We want the number of layers at which MoSe2 (R3m) has a minimum direct gap of 2.097 eV, within 0.010 eV. The calculations for this are done with HSE06@PBE in GPAW 26.7.0. A different method, PBE+D3(BJ), was used earlier to relax the crystal structures. The available settings are 1, 2, 3 and 4 layers, and runs can only be done at these values.

For a start, we try 3 layers, which gives 2.026 eV. We are below the target, and one run is not enough to know the direction. So the next run is at 4 layers, and it gives 1.954 eV. We went the wrong way with the last step, so we switch to the other side and run at 2 layers. This gives 2.099 eV. Good, that lies within the tolerance of the target value. The search ends here.